The question is which strain along [001] under uniaxial stress brings the volume per atom of GaCuBTe4 (I-4) to 24.770 Å³, within 0.020 Å³. Calculations with PET-OMAD-S in UPET 0.3.1 answer it. The set of possible settings is limited to -3, -2, -1 and 0 %.

Starting at 0 % yields 25.098 Å³. The value so far is too high. It is known that stretching a crystal usually gives it more volume. This points to −1 %. The run there gave 24.977 Å³. A straight line through the last two runs reaches the target near −2.7 %. The nearest available setting is −3 %. It gives 24.773 Å³. This is within the tolerance. The search ends.

All runs appear below in the order in which they were made.

```json
[
  {"strain (%)": 0, "volume per atom (Å³)": 25.098},
  {"strain (%)": -1, "volume per atom (Å³)": 24.977},
  {"strain (%)": -3, "volume per atom (Å³)": 24.773}
]
```